The aim was to find which of 11 crystals that contain calcium had a minimum direct gap of 4.76 eV, within 0.20 eV. The minimum direct gap was calculated with HSE06 in VASP, one candidate at a time. Before these calculations, all structures had been relaxed using PBEsol. For all candidates, the mean atomic mass had been known in advance:

| candidate | mean atomic mass (u) |
|---|---|
| CaZrAu2S4 (Pc) | 81.7 |
| CaMg2BiP (P3m1) | 65.7 |
| Ca2ZrTiO6 (Amm2) | 31.5 |
| CaBrF (P4/nmm) | 46.3 |
| BaCaMg4As4 (P2/m) | 57.4 |
| Sr2CaF6 (Immm) | 36.6 |
| CaHfS3 (P3m1) | 62.9 |
| CaHF (half-Heusler) | 20.0 |
| CaC2 (C2/c) | 21.4 |
| Ca4As2O (I4/mmm) | 46.6 |
| CaGaGeH (P3m1) | 45.9 |

Earlier results for crystals that contain calcium had shown that those with a higher mean atomic mass mostly had a smaller minimum direct gap. This guided the choice of candidates.

Calculation began with Ca4As2O, whose minimum direct gap came out at 2.22 eV. The value lay below the target. CaC2, with a lower mean atomic mass of 21.4 u, was calculated next and gave 3.92 eV. Since the value was below the target, the search moved to a lower mean atomic mass with CaHF, at 20.0 u, which gave 6.67 eV. The search ended without a match. From the results so far and the rule that guided the search, the wanted crystal was expected to have a mean atomic mass between 20.0 u and 21.4 u, but none of the untried candidates fell in that range. The closest result was that of CaC2, at 3.92 eV.